Picking a candidate from crystals of 5 elements by shear modulus

The question is which of 17 crystals of 5 elements has a shear modulus of 61.94 GPa, within 3.00 GPa. We calculate the shear modulus one candidate at a time with MACE-MPA-0 in MACE. Here is the volume per atom of each candidate, taken from earlier calculations:

| candidate | structure | volume per atom (Å³) |
|---|---|---|
| AlInSiGeO7 | P1 | 11.5 |
| Zn4Cd2TeSe2S3 | Cm | 24.7 |
| Mg2Cd2SiGeO8 | Imm2 | 11.4 |
| Ti3Ag2P6TeO24 | R3 | 13.7 |
| LuScTaNbO8 | P2 | 12.4 |
| ScInSiSnO7 | P1 | 13.5 |
| KNaLi6Pb2O8 | P1 | 12.6 |
| NaLiLa2Hf4O12 | P1 | 13.3 |
| Zn3Be3Te2Se3S | P31m | 21.8 |
| Zn4Si2GeSnN8 | P1 | 11.7 |
| YMn6Si3Ge2Sn | P-6m2 | 14.6 |
| Li4Sc2BiSbS8 | P-1 | 19.7 |
| Mg5HgTeSe4S | Cm | 28.3 |
| Sr2MgNb2PbO9 | P-3m1 | 13.5 |
| La2AlPt4Si2Ge | P4mm | 19.2 |
| Mn2Cu4PtSnS8 | Amm2 | 19.6 |
| Ni2PdRuSi2Ge2 | Pm | 13.9 |

Earlier work on crystals of 5 elements gives a useful rule of thumb: larger volume per atom, mostly lower shear modulus. That is what steers the next pick. Our first run is on Mg2Cd2SiGeO8, which gives 67.38 GPa. Too high. Next is KNaLi6Pb2O8, whose volume per atom is larger at 12.6 Å³, and it gives 28.85 GPa. Since the value is too low, we try AlInSiGeO7, which has a smaller volume per atom of 11.5 Å³. Result: 67.15 GPa. A straight line through the last two results puts the target at a volume per atom of about 11.6 Å³. Of the crystals left, Zn4Si2GeSnN8 comes nearest, at 11.7 Å³, and it gives 88.76 GPa. That went the wrong way. Zn4Si2GeSnN8 does not follow the rule of thumb, which tells us volume per atom is not all that counts. On with the search. Since the value is too high, we try LuScTaNbO8, which has a larger volume per atom of 12.4 Å³. Result: 60.57 GPa. The search is done, since this crystal is the match. Total: five runs.